To determine the strain along [100] under uniaxial stress that gives Mg3Te2Se (Imm2) a mean nearest-neighbour distance of 2.6518 Å (within 0.0005 Å), I performed calculations with PBEsol in VASP. Calculations are available only at the following settings: -1.5, 0, +1.5 and +3 %.

I started the search at 0 %, where the value comes out as 2.6477 Å. It is known that stretching a crystal usually moves its atoms apart. With the current value too low, this points me towards +1.5 %, where the result is 2.6515 Å. This lies within the tolerance of the target, so I end the search here, after two runs.